# Biaxial strain in the (001) plane required for a target mean nearest-neighbour distance in TiNbN2 (P4/mmm)

To find at which biaxial strain in the (001) plane the mean nearest-neighbour distance of TiNbN2 (P4/mmm) comes to 2.1088 Å, within 0.0030 Å, we ran calculations with PET-OMAD-S in UPET 0.3.1. Runs are possible at -2.4, -1.6, -0.8 and 0 % and at no other setting.

The search begins at -0.8 %. The result is 2.1366 Å. The value so far is too high. Since stretching a crystal usually moves its atoms apart, the next run moves to -2.4 %, which gives 2.1022 Å.

The results at -2.4 % and -0.8 % bracket the target. A run at -1.6 %, between them, gives 2.1194 Å. Since -2.4 % and -1.6 % are adjacent settings and their results enclose 2.1088 Å without meeting the tolerance, no setting satisfies the search. The nearest result, 2.1022 Å, belongs to -2.4 %. Linear interpolation between the two results suggests about -2.09 % for 2.1088 Å.